**Films that contain tin: search for a given electron affinity**

The question was which of 10 films that contain tin has an electron affinity of 3.910 eV, within 0.090 eV. We calculated the electron affinity for one candidate at a time with LDA in SIESTA 5.4.2. Before these calculations, all structures had already been relaxed with PBE. Earlier calculations had given the band gap for every candidate, as shown in the following table.

```
candidate        crystal structure             film  band gap (eV)
SnPbSeS(11-20)                 R3m           10.7 Å          0.590
Rb2SnF6(10-10)               P-3m1           21.4 Å          4.849
MgSnAs2(110)                 I-42d            6.5 Å          0.490
SnS2(001)                    Fd-3m            7.9 Å          0.787
Si2Sn(100)                   I-4m2  4.1 Å, H-capped          1.299
Si2Ge3Sn(11-20)               P3m1  4.1 Å, H-capped          1.905
GeSn(110)              zinc blende  6.6 Å, H-capped          0.855
SnSiO4(100)                P-42_1m            9.1 Å          1.618
SiGe2Sn(11-20)                 R3m  8.4 Å, H-capped          0.916
Ge3Sn(100)                  Pmn2_1  8.4 Å, H-capped          1.098
```

Among films that contain tin, a larger band gap had mostly gone with a smaller electron affinity in earlier results, and we chose candidates accordingly.

The first candidate was SiGe2Sn(11-20), and its electron affinity came out as 3.738 eV. The value was below the target. We moved to a smaller band gap and took SnS2(001) (0.787 eV), which gave 5.343 eV. Too high. The next candidate, GeSn(110), had a larger band gap of 0.855 eV and came out at 3.850 eV. This crystal met 3.910 eV, which ended the search after three runs.